For CaF2 (fluorite), the share of Ca replaced by Mg is varied until the lattice parameter a comes to 5.1330 Å within 0.0300 Å. Runs use ABINIT 10.8.3 with PBE. Runs are possible only at 0, 25, 50, 75 and 100 %.

The first run, at 100 %, gives 4.9898 Å. The first run used an end of the available range and gave a value below the target. Only settings on one side remain, so 50 % is run next. It gives 5.2604 Å. From a straight line through the last two results, the target lies near 74 %. At 75 %, the closest available setting, the result is 5.1309 Å. The result lies within the tolerance of the target, and the search stops after three runs.